Search for a target Young's modulus in a set of crystals of four elements

Which of 11 crystals of four elements has a Young's modulus of 102.2 GPa, within 10.0 GPa? The Young's modulus is calculated for one candidate at a time with PET-MAD-S 1.6 in UPET.

Values of the mean nearest-neighbour distance, known from earlier calculations, are listed for all candidates below.

| candidate | mean nearest-neighbour distance (Å) |
|---|---|
| ScVPb2O6 (Amm2) | 1.9512 |
| SrAl2GaSi (P-3m1) | 2.6887 |
| BaSrHf2O6 (P4/mmm) | 2.2344 |
| TiTa2Nb3N6 (P3m1) | 2.2068 |
| Na5LiBr2Cl4 (C2) | 2.7356 |
| La2MgCdAg4 (P4/mmm) | 3.1156 |
| NaLaZn4P4 (P2/m) | 2.5277 |
| Ti4TaW3C4 (Cm) | 2.0999 |
| Mg6TeSe3S2 (Pm) | 2.5261 |
| Si8Ge6Sn3Pb3 (Pm) | 2.5009 |
| TaWMoP3 (P3m1) | 2.4711 |

The selection is guided by a trend seen in earlier results for crystals of four elements: those with a larger mean nearest-neighbour distance tend to have a lower Young's modulus.

1. BaSrHf2O6 is calculated first. Its Young's modulus is 259.2 GPa.
2. Being too high, the last result points to a larger mean nearest-neighbour distance. NaLaZn4P4, with 2.5277 Å, is calculated next and gives 98.9 GPa.

This is the crystal that was sought, and the search ends here.